# Dependence of the density of Mo2C (Pbcn) on pressure

The question addressed is at which pressure the density of Mo2C (Pbcn) comes to 9.00 g/cm³, within 0.02 g/cm³. It is answered with CHGNet 0.3.0 calculations in the chgnet package. No settings other than 0, 2.5, 5 and 7.5 GPa can be used for runs.

At 0 GPa, a value of 8.95 g/cm³ is obtained in the first run.

Because pressure raises the density, and the value so far is too low, the search was moved to 5 GPa. A value of 9.12 g/cm³ was found.

From a straight line through the two most recent results, the target is expected near 1.5 GPa. At 2.5 GPa, the closest available setting, 9.04 g/cm³ is obtained.

9.00 g/cm³ is bracketed by the results for 0 GPa and 2.5 GPa, two neighbouring settings, but neither result is within the tolerance, so no setting is found. The nearest result, 9.04 g/cm³, was obtained for 2.5 GPa. Interpolation along a straight line between the two gives about 1.4 GPa.

The runs are summarized in the following table in order of execution.

| pressure (GPa) | density (g/cm³) |
|---|---|
| 0 | 8.95 |
| 5 | 9.12 |
| 2.5 | 9.04 |